**A hunt through sheets that contain silver for a given band gap**

Among 10 sheets that contain silver, we search for one with a band gap of 1.61 eV, within 0.07 eV, calculating each candidate in turn with PBEsol in Quantum ESPRESSO 7.5. The table below shows the mean nearest-neighbour distance of every candidate, taken from earlier calculations.

| candidate | mean nearest-neighbour distance (Å) |
|---|---|
| NaAgBi2Cl8 | 2.6980 |
| AgF2 | 2.0762 |
| AgC12 | 1.5605 |
| AgI | 2.8591 |
| Ag2IBr | 2.7457 |
| GaAgSeS | 2.4153 |
| GaAgTeSe | 2.5290 |
| Ag2O | 2.2798 |
| AgBr | 2.7264 |
| AgCl | 2.6153 |

In earlier results for sheets that contain silver, candidates whose mean nearest-neighbour distance is larger mostly have a band gap that is larger. This guides which one the search tries.

For GaAgTeSe, the first candidate, the calculation returns 0.00 eV. Too low. We turn to Ag2IBr, whose mean nearest-neighbour distance is larger at 2.7457 Å, and obtain 1.63 eV. The result meets the target of 1.61 eV, so this crystal is the answer.